The search covers 13 films that contain silicon, looking for one with an ionisation energy of 9.497 eV, within 0.200 eV. Each candidate is calculated separately with PBE0@PBE in GPAW. All geometries had first been relaxed with PBEsol, a different method from the one used here.

Each candidate's band gap has been calculated before. The values are as follows.

```
candidate     crystal structure                              film  band gap (eV)
Si5Ge(010)                 Imm2                  11.6 Å, H-capped           2.19
HfSiO4(110)            I4_1/amd                             7.0 Å           6.85
Ca4SiGe(101)             P4/mmm                            12.3 Å           1.85
SiO2(0001)               P3_121                             7.3 Å           6.30
Si3Ge2(001)                C2/m                  16.0 Å, H-capped           2.16
SiGeO4(010)                Cmmm                            12.3 Å           4.99
SiS2(110)                 I-42d                             7.6 Å           4.15
Si5S2O8(001)                  –             9 Å, S at the surface           4.96
Si3N4(0001)              P6_3/m                             4.4 Å           3.41
MgSiN2(100)              Pna2_1                             5.3 Å           4.30
Si3Br(111)                    –  9 Å, H-capped, Br at the surface           2.16
SnSiO4(100)              Pmn2_1                             7.4 Å           2.98
Si3Ge(11-20)                R3m                   7.8 Å, H-capped           2.47
```

The search is guided by earlier results for films that contain silicon, in which a larger band gap usually came with a higher ionisation energy. We begin with MgSiN2(100). Its ionisation energy comes out as 6.116 eV. The value falls short, which calls for a larger band gap. Next comes HfSiO4(110), with 6.85 eV, and it yields 9.525 eV. The answer is HfSiO4(110): its value of 9.525 eV meets the target, found after two runs.